Which of the crystals that contain barium meets the formation energy requirement

The goal is a formation energy of -2.3885 eV/atom, within 0.1000 eV/atom, and the candidates are 12 crystals that contain barium. Calculations with PBE in GPAW are done for one candidate at a time.

Previous calculations provide the volume per atom for all candidates, summarised here.

\begin{tabular}{lrr}
\hline
candidate & structure & volume per atom (Å³) \\
\hline
BaAg2S2 & P-3m1 & 24.511 \\
Ba3ZrSnPbO9 & Amm2 & 15.266 \\
BaSrHfTiO6 & F-43m & 13.623 \\
BaSr4Al9 & R-3m & 25.871 \\
Ba3Al3SiGe2 & R32 & 28.543 \\
Ba2Ti3PbO9 & P3m1 & 13.265 \\
BaZr2TiPb2O9 & P3m1 & 14.167 \\
BaPtF6 & R-3 & 18.276 \\
BaSrHf2O6 & P4/mmm & 14.656 \\
Cs2BaHfS4 & P-3m1 & 31.139 \\
BaSrZr2O6 & Fm-3m & 14.770 \\
BaCa2AsP & P4mm & 36.720 \\
\hline
\end{tabular}

Among crystals that contain barium, a larger volume per atom has mostly gone together with a higher formation energy in earlier results, and the search uses this to choose the next candidate.

The search begins with BaCa2AsP. Its formation energy is -1.0384 eV/atom.

The result is above the target. We therefore move to a crystal with a smaller volume per atom, namely BaSr4Al9 (25.871 Å³), which gives -0.2609 eV/atom.

With BaSr4Al9, the value moved away from the target despite the rule of thumb, so the volume per atom is not the whole story. The search carries on from here. Since the value is too high, the next choice is Ba2Ti3PbO9, with a smaller volume per atom of 13.265 Å³. The result is -2.8014 eV/atom.

A straight line through the last two results puts the target at a volume per atom of about 15.314 Å³. Of the candidates left, Ba3ZrSnPbO9 comes nearest, at 15.266 Å³, and it gives -2.3806 eV/atom.

The result lies within the tolerance, which makes this the crystal the search set out to find.